**Searching crystals of space group P-43m for a target elastic constant C44**

Among 11 crystals of space group P-43m, the aim is to find one whose elastic constant C44 equals 215.6 GPa to within 3.0 GPa. Candidates are calculated one after another with PET-OMat-S in UPET. Earlier calculations give the volume per atom of each candidate, listed in the following table.

\begin{tabular}{lr}
\hline
candidate & volume per atom (Å³) \\
\hline
Si3P4 & 18.803 \\
Ge3C5 & 10.350 \\
Co4Mo4SiGe3 & 14.820 \\
Al4As3P & 22.844 \\
Mg3Cu3Sb4 & 24.742 \\
In4Sb3As & 34.754 \\
Si7C & 17.523 \\
Mg4TeSe3 & 28.728 \\
Mg4OsN4 & 12.734 \\
Si7Sn & 22.046 \\
Sr4GeBr4 & 41.940 \\
\hline
\end{tabular}

Within crystals of space group P-43m, earlier results link a larger volume per atom to a smaller value of elastic constant C44 in most cases. The candidates are chosen accordingly.

For Si7Sn, the first candidate, the calculation gives 61.9 GPa. To raise the value, the next candidate is Ge3C5, with a smaller volume per atom of 10.350 Å³. Its result is 216.2 GPa. This crystal fulfils the condition, which concludes the search.